The question addressed here is what pressure gives Au2Bi2PNCl2 (R3m) a volume per atom of 23.4 Å³, to within 0.1 Å³. Each step is a calculation with rVV10, carried out in the unnamed plane-wave code. The available settings are limited to 0, 1.5, 3 and 4.5 GPa.

Run 1 is at 1.5 GPa and gives 24.0 Å³. The value so far is too high. Since pressure lowers the volume per atom, the next run used 3 GPa, which gave 23.4 Å³. This is within the tolerance of the target, so the search ends here.